We want the biaxial strain in the (0001) plane at which VPt4Ge (P-6m2) has a strain normal to the plane of 1.095 %, give or take 0.200 %, and find it with PBEsol in Quantum ESPRESSO. We can run calculations at -2.4, -1.2, +1.2 and +2.4 % and at no other settings.

Starting at +1.2 %, the result is −1.047 %.

The value so far is too low. Since a crystal that is stretched in a plane usually gets thinner across it, the next run moves to −1.2 %, which gives 1.214 %.

That is within the tolerance, and the search is complete.